### Screening crystals that contain cobalt by mean nearest-neighbour distance

Using PET-OMat-S in UPET, we calculate the mean nearest-neighbour distance of 8 crystals that contain cobalt one after the other until one of them comes within 0.0200 Å of 2.5476 Å.

The mean atomic mass is known beforehand for all candidates and is given in the following table.

<table>
<tr><th>candidate</th><th>structure</th><th>mean atomic mass (u)</th></tr>
<tr><td>FeCo2NiB2</td><td>Cm</td><td>42.3</td></tr>
<tr><td>CdFe2Co4Si</td><td>R-3m</td><td>61.0</td></tr>
<tr><td>Co3Pd2</td><td>R-3m</td><td>77.9</td></tr>
<tr><td>CoNi2Mo2Si4</td><td>P3m1</td><td>53.4</td></tr>
<tr><td>Co5AuSn6</td><td>P-3m1</td><td>100.3</td></tr>
<tr><td>YHfCo11</td><td>Imm2</td><td>70.4</td></tr>
<tr><td>Co4BC</td><td>I422</td><td>43.1</td></tr>
<tr><td>CoIrRu</td><td>I4mm</td><td>117.4</td></tr>
</table>

Earlier results for crystals that contain cobalt show that those with a higher mean atomic mass mostly also have a larger mean nearest-neighbour distance. We used this to guide the choice of candidates. For CoNi2Mo2Si4, the first candidate, the calculated mean nearest-neighbour distance is 2.3546 Å. The last result falls short, so we go to Co3Pd2, where the mean atomic mass is higher (77.9 u). The calculation gives 2.5544 Å. Since this crystal meets the target, we stop here.